At what share of S replaced by Bi does RhSbS4 (sheet) reach a distance to the site's neighbours of 2.7228 Å, to within 0.0100 Å? To find out, we run r2SCAN+D3(BJ)-ATM calculations in the unnamed plane-wave code at several settings. Calculations are possible at 0, 4.17, 6.25 and 12.5 %, and at no other settings.

Our first setting is 4.17 %, which gives 2.7025 Å. We are below the target, but one run does not give us a slope. At 12.5 %, the next run gives 2.8114 Å. Drawing a straight line through the last two points puts the target near 5.7 %. We run at 6.25 %, the closest setting we can use, and get 2.7289 Å. Since the value is within the tolerance, the workflow stops at this point.